## Adjusting the shear strain between [001] and [100] to reach a set mean nearest-neighbour distance in FeCoAuPd (Pmmm)

The shear strain between [001] and [100] at which the mean nearest-neighbour distance of FeCoAuPd (Pmmm) attains 2.628 Å, within 0.003 Å, was located by means of PBEsol calculations in VASP 6.6.1. Runs are available at 0, +1.5, +3 and +4.5 % and at no other settings.

We began at 0 %, which yielded 2.662 Å. An extreme setting was used for the first run, and its value exceeded the target. The remaining candidates therefore all lay to one side of it. Moving to +1.5 % gave 2.647 Å. A linear estimate based on the last two runs places the target near +3.4 %. We therefore calculated at +3 %, the closest available setting, and obtained 2.627 Å. With this value inside the tolerance, the search was concluded.